We seek the pressure at which HfSn3O8 (P2) has a band gap of 4.379 eV (tolerance 0.030 eV). The band gap is calculated with HSE06@PBE, using GPAW 26.7.0. Before these calculations, the structures were relaxed with r2SCAN. Restrict the search to 0, 3, 6 and 12 GPa, since these are the only settings at which runs can be carried out.

We start at 0 GPa and obtain 4.069 eV. Since the first run was already at an end of the range and came out too low, all remaining settings lie on one side. 6 GPa is next and gives 4.378 eV. That lies within the tolerance, and the search is complete after two runs.